Which of 14 films with (100) faces that contain selenium has an electron affinity of 3.87 eV, to within 0.03 eV? We calculate the electron affinity for one candidate at a time, using PBEsol in VASP 6.6.1.

The table below lists the band gap of each candidate, taken from earlier calculations.

\begin{tabular}{lrrr}
\hline
candidate & crystal structure & film & band gap (eV) \\
\hline
Mg3Se2S(100) & I-4m2 & 4.1 Å & 3.1 \\
Te5Se(100) & C2 & 11.8 Å & 0.6 \\
LaBiSe2O(100) & P4/nmm & 8.2 Å & 0.7 \\
Cd5SeS4(100) & Imm2 & 6.2 Å & 1.7 \\
Zn4CdSe4S(100) & Imm2 & 8.0 Å & 1.8 \\
Cd3Hg2Se5(100) & I-4m2 & 6.5 Å & 1.0 \\
Ti4SeO7(100) & – & 12 Å, Se at the surface & 1.2 \\
Zn5Te2Se3(100) & Imm2 & 6.2 Å & 1.7 \\
ZnCd2SeS2(100) & I-4m2 & 4.1 Å & 2.0 \\
MgCd4Te3Se2(100) & I-4m2 & 6.7 Å & 1.3 \\
Cd3Te2Se(100) & I-4m2 & 4.5 Å & 1.8 \\
Cd4HgTe4Se(100) & Imm2 & 6.8 Å & 1.3 \\
Hg3Te2Se(100) & I-4m2 & 6.8 Å & 0.6 \\
Zn3TeSeS(100) & Imm2 & 8.1 Å & 1.5 \\
\hline
\end{tabular}

In earlier results for films with (100) faces that contain selenium, the band gap and the electron affinity mostly move in opposite directions, with a larger band gap going with a smaller electron affinity. This tells us which candidate to pick.

We start with Zn5Te2Se3(100), whose electron affinity comes out as 3.75 eV. Too low. Following the rule of thumb, we move to a smaller band gap and try Zn3TeSeS(100) (1.5 eV), which gives 3.75 eV. That is too low, so we pick a crystal with a smaller band gap: MgCd4Te3Se2(100), whose band gap is 1.3 eV. It gives 3.89 eV. The result is near enough to 3.87 eV, and this crystal is the one we wanted.